Which of the crystals of three elements has the wanted volume per atom

The task is to find, among 12 crystals of three elements, a crystal with a volume per atom of 16.8 Å³, give or take 0.6 Å³. We compute the candidates one by one with r2SCAN in the unnamed code.

Each candidate's mean atomic mass is given here:

| candidate | structure | mean atomic mass (u) |
|---|---|---|
| Zn3SO2 | I-4m2 | 43 |
| BiClO | P4/nmm | 87 |
| Al4AsN3 | P-43m | 28 |
| AlH2O2 | P-3m1 | 12 |
| AgReF6 | R-3 | 51 |
| KGeF3 | cubic perovskite | 34 |
| Al4SbP3 | P-4m2 | 40 |
| TiSeS | P3m1 | 53 |
| GaIn3As4 | Amm2 | 89 |
| La3GaN4 | Pm | 68 |
| RbZn4S3 | P4/mmm | 55 |
| Ti3SiO8 | P1 | 25 |

Among crystals of three elements, mean atomic mass and volume per atom mostly rise together: a higher mean atomic mass tends to mean a larger volume per atom. This guides our choice.

We calculate La3GaN4 first and get 19.0 Å³.

Since the result is too high, the next candidate has a lower mean atomic mass: RbZn4S3, at 55 u, giving 23.1 Å³.

The result for RbZn4S3 moved away from the target, against the rule of thumb. So the mean atomic mass is not all that counts. We continue. Since the result is too high, the next candidate has a lower mean atomic mass: Al4AsN3, at 28 u, giving 13.0 Å³.

A line through the last two points suggests a mean atomic mass of roughly 38 u. Among those left, Al4SbP3 is closest at 40 u and gives 22.5 Å³.

The linear estimate is a mean atomic mass of about 33 u. The closest remaining candidate is KGeF3, at 34 u, which gives 16.9 Å³.

So KGeF3 is the answer, with 16.9 Å³. It took five runs.